A search over biaxial strain in the (0001) plane for a target minimum direct gap in AlBiO3 (R3c)

We want to find the biaxial strain in the (0001) plane at which AlBiO3 (R3c) has a minimum direct gap of 2.728 eV, to within 0.004 eV. The calculations are done with LDA in CP2K. Structural relaxation was done beforehand, with r2SCAN. Each run must use one of the settings -2.25, -1.5, -0.75 and 0 %. Other settings are not available.

The starting point is 0 %, with a result of 2.781 eV. The first run used a setting at one end of the available range, and its result came out too high. Only settings on one side are left to try, so the next run uses −1.5 %. It gives 2.726 eV. The target is reached within the tolerance after two runs, and the search is complete. Between the runs, an interpolation puts the exact target of 2.728 eV near −1.445 %.